# Identifying a crystal with a specified substitution energy among titanium-doped crystals that contain carbon

The substitution energy of 10 titanium-doped crystals that contain carbon is calculated one candidate after another with PBE in VASP 6.6.1, until one is within 0.1 eV of −0.7 eV.

From earlier calculations, the distance to the site's neighbours of each candidate is known. The values are given in the following table.

| candidate | crystal structure | defect | mean distance to neighbours (Å) |
|---|---|---|---|
| ZrTaC2 | R-3m | Ti-doped, cell of 28 atoms | 2.2427 |
| HfTaNbC3 | I4mm | Ti-doped, cell of 30 atoms | 2.2411 |
| Zr2HfCN2 | I4mm | Ti-doped, cell of 30 atoms | 2.2838 |
| ZrHfC2 | R-3m | Ti-doped, cell of 28 atoms | 2.2810 |
| YB2C2 | P4/mbm | Ti-doped, cell of 40 atoms | 2.6506 |
| Ta2NbC3 | Immm | Ti-doped, cell of 30 atoms | 2.2181 |
| HfNbCN | R3m | Ti-doped, cell of 28 atoms | 2.2206 |
| TaNbCN | P3m1 | Ti-doped, cell of 36 atoms | 2.2197 |
| ZrHf2C3 | P-3m1 | Ti-doped, cell of 24 atoms | 2.2868 |
| HfC | rock salt | Ti-doped, cell of 32 atoms | 2.2801 |

Earlier results for titanium-doped crystals that contain carbon show that those with a larger distance to the site's neighbours mostly have a higher substitution energy. This was used to guide the choice.

The first calculation is for Ti-doped ZrHfC2 and gives 0.6 eV. The value exceeds the target. Next is Ti-doped Ta2NbC3, whose distance to the site's neighbours is smaller, at 2.2181 Å. The result is −0.9 eV. From the last two results, a linear estimate gives roughly 2.2265 Å for the distance to the site's neighbours. The candidate left that comes nearest is Ti-doped HfNbCN (2.2206 Å). It gives −0.9 eV. Too low a value calls for a larger distance to the site's neighbours. The next candidate, Ti-doped ZrTaC2 with 2.2427 Å, gives −0.3 eV. Because the result is too high, Ti-doped HfTaNbC3 is calculated next, as its distance to the site's neighbours of 2.2411 Å is smaller. It gives −0.7 eV. Since the result agrees with −0.7 eV, this crystal is the one that was looked for.